## Volume per atom of Na3LiBr4 (P-43m) as a function of share of Br replaced by Cl

The question is what share of Br replaced by Cl brings the volume per atom of Na3LiBr4 (P-43m) to 28.9 Å³, give or take 0.3 Å³. It is settled by PBE calculations in VASP. No setting other than 0, 25, 50, 75 and 100 % can be run.

The search begins at 50 %, which gives 30.5 Å³.

Too high. The direction is not yet known, so a second run is made at 75 %. It gives 29.1 Å³.

This lies close enough to the target of 28.9 Å³, and the search stops after two runs.